## Identifying, among crystals that contain cadmium, a crystal with a specified formation energy

To find a crystal with a formation energy of -0.5029 eV/atom, within 0.0400 eV/atom, among 12 crystals that contain cadmium, the candidates are calculated successively with PBEsol in GPAW. Earlier calculations provide the mean nearest-neighbour distance for every candidate, as given in the following table.

| candidate | mean nearest-neighbour distance (Å) |
|---|---|
| CdSnPb (Fmmm) | 3.063 |
| CdPbS2O6 (Pm) | 1.732 |
| Zn2CdSeS2 (I-4m2) | 2.385 |
| Cs2CdPbBr6 (Fm-3m) | 3.008 |
| Zn2CdO3 (I-4m2) | 2.010 |
| CdSn2Pb3Te6 (Cmmm) | 3.088 |
| Li4CdAu2Sn (R3m) | 2.761 |
| Ga2CdS4 (I-4) | 2.336 |
| Na2CdSiS4 (I-42m) | 2.334 |
| Cd2Sb2O7 (Fd-3m) | 2.042 |
| Cd2Pb3Te5 (C2/m) | 3.062 |
| LiCdAs (half-Heusler) | 2.699 |

Earlier results for crystals that contain cadmium show that those with a larger mean nearest-neighbour distance mostly have a higher formation energy, and this guides the choice of candidates.

The search begins with Zn2CdSeS2, whose formation energy is calculated to be -0.7009 eV/atom.

Being too low, this value points to a crystal with a larger mean nearest-neighbour distance. Li4CdAu2Sn, with 2.761 Å, is calculated next and gives -0.4963 eV/atom.

This identifies the crystal sought, and the search concludes after two runs.